Which of 11 point defects in crystals that contain magnesium has a maximum gap near the Fermi level of 1.2 eV, within 0.1 eV? The maximum gap near the Fermi level is calculated with PBE in SIESTA, one candidate at a time. The table lists the change in volume per atom for each candidate, taken from earlier calculations.

| candidate | crystal structure | defect | change in volume (%) |
|---|---|---|---|
| MgPbSeS | R3m | P-doped, cell of 28 atoms | -0.4 |
| NaLaMg4Bi4 | P2/m | 12.5% Te | -0.2 |
| Mg2Zn3CdS6 | P3m1 | 16.7% P | 0.4 |
| Mg2PBr | Cm | 11.1% Se, −3% biaxial strain in the (11-20) plane | 0.8 |
| MgZn3O4 | P3m1 | 8.33% In | 3.0 |
| Mg6ZnO7 | R-3m | 4.76% N | 0.8 |
| MgCd4Se4S | Imm2 | 12.5% As | -0.1 |
| Mg2VBr6 | P-31m | 5.56% Se | -0.6 |
| SrMg2Bi2 | P-3m1 | 8.33% Sn | -0.4 |
| KMgF3 | cubic perovskite | 12.5% Bi | 9.4 |
| Ba4MgZnAs4 | I222 | 12.5% Cs | 1.6 |

For point defects in crystals that contain magnesium, earlier results show that the maximum gap near the Fermi level is mostly larger when the change in volume per atom is larger, so the next candidate is chosen with that in mind. The first candidate is NaLaMg4Bi4 with 12.5% Te, and its maximum gap near the Fermi level comes out as 0.5 eV. The result is too low. Next is Mg6ZnO7 with 4.76% N, whose change in volume per atom is larger at 0.8 %, and it gives 2.5 eV. The last two results, joined by a straight line, suggest a change in volume per atom of about 0.2 %. Among the remaining crystals, Mg2Zn3CdS6 with 16.7% P at 0.4 % is closest. It gives 1.2 eV. Its result matches the target of 1.2 eV within the tolerance, and the search stops after three runs.